Calculations with VASP, using PBEsol, are performed candidate by candidate in order to find which of 12 crystals that contain cobalt has a linear thermal expansion coefficient at 300 K of 16.57 ×10⁻⁶/K, within 0.10 ×10⁻⁶/K.

Earlier calculations give the bulk modulus of each candidate, as listed in the table below.

```
candidate              bulk modulus (GPa)
NaCoO2 (R-3m)                         152
Al3CoNiRu (P4mm)                      192
ZrCoBi (half-Heusler)                 134
YCo3B2 (P6/mmm)                       225
LiCoSe2 (R-3m)                         63
CoSi2 (fluorite)                      195
CoPdO2 (R-3m)                         233
CoAsS (P2_13)                         159
CoSi (C2/m)                           232
YCo2B2 (I4/mmm)                       153
ScHfCo4Si4 (Cmmm)                     189
ZrHfCo4Si4 (Cmmm)                     204
```

Which candidate to try is decided with reference to crystals that contain cobalt, for which earlier work shows that a higher bulk modulus is mostly accompanied by a smaller linear thermal expansion coefficient at 300 K. We begin with NaCoO2, which gives 10.20 ×10⁻⁶/K. The value lies below the target, and LiCoSe2, whose bulk modulus of 63 GPa is lower, is tried next. The result is 16.50 ×10⁻⁶/K. This is the crystal that was looked for, and no further candidates need be examined.